Finding the biaxial strain in the (001) plane that gives Ge (diamond) the wanted mean nearest-neighbour distance

This page tracks a search: what biaxial strain in the (001) plane brings the mean nearest-neighbour distance of Ge (diamond) to 2.4914 Å, to within 0.0020 Å? The calculations use PBE in CP2K. We can run the calculations only at -1.5, -0.75, 0, +0.75 and +1.5 %.

Starting at +0.75 %, we obtain 2.5060 Å. The current value is too high. Physics tells us that stretching a crystal usually moves its atoms apart. On that basis we pick 0 % next and get 2.4982 Å.

From the last two runs, a linear estimate gives about −0.65 %. The nearest setting we can use is −0.75 %, and it gives 2.4902 Å. That is close enough to the target of 2.4914 Å, and the search ends.

The table gives the full list of runs in the order in which they were made.

<table>
<tr><th>strain (%)</th><th>mean nearest-neighbour distance (Å)</th></tr>
<tr><td>0.75</td><td>2.5060</td></tr>
<tr><td>0</td><td>2.4982</td></tr>
<tr><td>−0.75</td><td>2.4902</td></tr>
</table>